The biaxial strain in the (001) plane at which MgSb2O6 (P4_2/mnm) reaches a target maximum zone-centre phonon frequency without LO shift

We look for the biaxial strain in the (001) plane at which the maximum zone-centre phonon frequency without LO shift of MgSb2O6 (P4_2/mnm) reaches 697.38 cm⁻¹ within 4.00 cm⁻¹, and answer this with PBE calculations in VASP 6.6.1. The available settings are -1.5, 0, +1.5 and +3 %, and no others.

The search begins at −1.5 %, where the result is 771.59 cm⁻¹. A first result above the target at the outermost setting leaves only one direction open. The search therefore turns to 0 % and finds 745.86 cm⁻¹.

Drawing a straight line through the last two results, we expect the target at about +2.8 %. The nearest setting, +3 %, yields 696.69 cm⁻¹. The result meets the target within the tolerance, and the search stops after three runs.